## A screen of crystals that contain titanium by elastic constant C13

The candidates are 14 crystals that contain titanium, and the target is an elastic constant C13 of 139.72 GPa, within 6.00 GPa. Calculations with PET-OMAD-S in UPET 0.3.1 treat them one at a time.

Earlier calculations provide the mean nearest-neighbour distance of all candidates, as summarized below.

\begin{tabular}{lrr}
\hline
candidate & structure & mean nearest-neighbour distance (Å) \\
\hline
TiAlGa & I4\_1md & 2.67 \\
HfTi2CN2 & P3m1 & 2.15 \\
TiTa2Nb2N5 & I4/mmm & 2.14 \\
ScTi6Mo & P-6m2 & 2.85 \\
TiMoN & I-4m2 & 2.03 \\
Ti3Nb3Al2C4 & P3m1 & 2.25 \\
TiAl4Cu & P4/nmm & 2.57 \\
Ti2NCl & P-6m2 & 2.23 \\
HfTiC & R3m & 2.16 \\
TiNb2N3 & P-3m1 & 2.15 \\
ZrTiSi2 & P-6m2 & 2.53 \\
ScTiCN & R3m & 2.16 \\
Zr2Hf2TiN5 & I4mm & 2.18 \\
Ti2NbW3N6 & P3m1 & 2.15 \\
\hline
\end{tabular}

Earlier results for crystals that contain titanium show that those with a larger mean nearest-neighbour distance mostly have a lower elastic constant C13, and this guides the choice of candidates. Calculation starts with Zr2Hf2TiN5, whose elastic constant C13 comes out at 100.80 GPa. Since the result falls short of the target, the next choice is TiTa2Nb2N5, whose mean nearest-neighbour distance of 2.14 Å is smaller. It yields 135.52 GPa. With this result the crystal sought is found, and no further candidates are examined.